This search covers 9 crystals that contain iron. It seeks a volume per atom of 11.250 Å³ (tolerance 0.400 Å³) and calculates it with PET-OMat-S in UPET for one candidate at a time. Each candidate's mean atomic mass is known beforehand, as listed below.

| candidate | structure | mean atomic mass (u) |
|---|---|---|
| Fe4Co2NiPt | Amm2 | 74.38 |
| BaFeHgAs2 | I-4m2 | 108.72 |
| Ga4Fe | Im-3m | 66.95 |
| FePt3 | Cu3Au type | 160.27 |
| Fe3CoNi2 | Pmmm | 57.31 |
| Fe2Ni8PdPt | Pm | 73.56 |
| MnFe2Ni7Pt2 | Pmm2 | 80.64 |
| FeNi2 | Cmmm | 57.74 |
| LaCeFe2Ge2 | P4mm | 89.33 |

Among crystals that contain iron, a higher mean atomic mass has mostly gone with a larger volume per atom in earlier results, and the choice follows this. The search starts with MnFe2Ni7Pt2, which gives 12.041 Å³. Too high, so next is Fe4Co2NiPt, with its lower mean atomic mass (74.38 u). It comes out at 12.086 Å³. The result for Fe4Co2NiPt moved away from the target, against the rule of thumb. Mean atomic mass is not all that counts. The search goes on. Since the result is too high, the search turns to Ga4Fe, whose mean atomic mass is lower at 66.95 u. Its result is 17.310 Å³. For Ga4Fe, the result moved away from the target. Mean atomic mass does not tell the whole story, so the search continues. Since the result is above the target, we pick Fe3CoNi2 with its lower mean atomic mass of 57.31 u. That gives 11.218 Å³. That matches the target of 11.250 Å³, so this is the crystal sought. The search ends after four runs.